Screening films that contain aluminium for a target electron affinity

Which of 11 films that contain aluminium has an electron affinity of 3.83 eV, within 0.04 eV? The electron affinity is calculated for one candidate at a time, with PBEsol in VASP 6.6.1.

Earlier calculations report the band gap for all candidates. The values are collected in the following table.

<table>
<tr><th>candidate</th><th>crystal structure</th><th>film</th><th>band gap (eV)</th></tr>
<tr><td>AlB3N4(11-20)</td><td>P3m1</td><td>5.4 Å</td><td>2.462</td></tr>
<tr><td>Al2GaP3(100)</td><td>Imm2</td><td>3.9 Å</td><td>2.071</td></tr>
<tr><td>AlIn2Cu3O6(100)</td><td>–</td><td>14 Å, O at the surface</td><td>0.176</td></tr>
<tr><td>AlGaSbAs(11-20)</td><td>–</td><td>8 Å, Sb at the surface</td><td>0.420</td></tr>
<tr><td>Al2Ga4Sb3As3(010)</td><td>Cm</td><td>18.8 Å</td><td>0.244</td></tr>
<tr><td>AlP(11-20)</td><td>wurtzite</td><td>11.6 Å</td><td>1.728</td></tr>
<tr><td>Al2GaAs3(100)</td><td>Imm2</td><td>8.0 Å</td><td>1.015</td></tr>
<tr><td>Al2SbP(11-20)</td><td>P3m1</td><td>10.2 Å</td><td>0.890</td></tr>
<tr><td>Al2In3P5(100)</td><td>I-4m2</td><td>8.1 Å</td><td>1.145</td></tr>
<tr><td>Al2O3(10-11)</td><td>R-3c</td><td>3.9 Å</td><td>3.392</td></tr>
<tr><td>AlGaAsN(11-20)</td><td>P3m1</td><td>5.4 Å</td><td>0.486</td></tr>
</table>

For films that contain aluminium, earlier results link the band gap and the electron affinity. A larger band gap mostly means a smaller electron affinity. The choice of candidates follows this rule. Al2GaAs3(100) is the first candidate. It gives 4.24 eV. The value exceeds the target. Al2GaP3(100), whose band gap is larger at 2.071 eV, is calculated next. It gives 3.82 eV. The result is close enough to the target of 3.83 eV. This crystal is the answer, found after two runs.